**Screening crystals that contain nickel by transverse speed of sound**

This search covers 12 crystals that contain nickel. The target is a transverse speed of sound of 3.454 km/s, within 0.070 km/s. We run PBEsol in the unnamed code for one candidate at a time.

For every candidate, the mean atomic mass is known in advance. Here it is.

```
candidate              mean atomic mass (u)
FeCo8Ni3 (P-31m)                         59
Ta4NiPt (I422)                          163
SrNiGe3 (I4mm)                           73
FeNiSb (half-Heusler)                    79
ZrNi4Cu (F-43m)                          65
TiZn2Ni2SiO8 (Imm2)                      32
FeCoNi4Pt3 (Cm)                         104
Nb2Ni (I4/mcm)                           82
NiAgRh2 (I4/mmm)                         93
NiPdSn4 (P4/mmm)                        107
La2Ni2Sn (P4/mbm)                       103
InNi4Ge3 (Im-3m)                         71
```

Earlier results for crystals that contain nickel show a pattern. Those with a higher mean atomic mass mostly have a lower transverse speed of sound. This guides our choice.

The search begins with FeNiSb, which gives 1.843 km/s. Too low. We move to a lower mean atomic mass and choose TiZn2Ni2SiO8, whose mean atomic mass is 32 u. The result is 3.494 km/s. The search ends here, after two runs. This is the crystal we looked for.